At which biaxial strain in the (100) plane does the minimum direct gap of K3TaNb2O9 (Amm2) come to 3.526 eV? The tolerance is 0.030 eV. Runs are done with r2SCAN in VASP. Calculations can be done for 0, +1.5, +3 and +4.5 % and for no other settings.

The first run is at 0 %. It gives 2.818 eV. An extreme setting was used for the first run. The value it gave was too low. The search can only move one way from there. +3 % came next. It gave 3.292 eV. Drawing a straight line through the two latest runs points to about +4.5 %. So the next run is at +4.5 %, which gives 3.514 eV. This lies within the tolerance. The search ends.